The question to be answered is which of 11 crystals that contain strontium has a maximum zone-centre phonon frequency without LO shift of 710.45 cm⁻¹, within 20.00 cm⁻¹. The maximum zone-centre phonon frequency without LO shift is calculated for one candidate at a time with PBE in the unnamed code.

The volume per atom of each candidate is known from earlier calculations and is listed in the table below.

\begin{tabular}{lrr}
\hline
candidate & structure & volume per atom (Å³) \\
\hline
Sr2HfTaO6 & P4/mmm & 13.84 \\
BaSrHf2O6 & Pmm2 & 14.59 \\
Sr3CaNb2O9 & P-3m1 & 14.58 \\
Sr2ZrPbO6 & P4/mmm & 15.05 \\
NaSrIn2 & Heusler & 30.61 \\
Sr3SiSe & P3m1 & 35.38 \\
SrCeO3 & P3m1 & 15.67 \\
Sr2HfPbO6 & P4/mmm & 14.93 \\
SrAu5 & P6/mmm & 21.88 \\
SrEuSe2 & P4/mmm & 29.98 \\
SrTi2SnO6 & I-42m & 12.20 \\
\hline
\end{tabular}

Earlier results for crystals that contain strontium show that those with a larger volume per atom mostly have a lower maximum zone-centre phonon frequency without LO shift. This is used to guide the choice of the next candidate. The first candidate is SrEuSe2, and its maximum zone-centre phonon frequency without LO shift is found to be 150.50 cm⁻¹. The value lies below the target. A candidate with a smaller volume per atom is therefore needed, and Sr2HfTaO6, with 13.84 Å³, is calculated, giving 757.10 cm⁻¹. A straight line through the last two results puts the target at a volume per atom of about 15.08 Å³. Of the remaining candidates, Sr2ZrPbO6 comes nearest (15.05 Å³), and it gives 717.14 cm⁻¹. The crystal sought has thus been found, after three runs.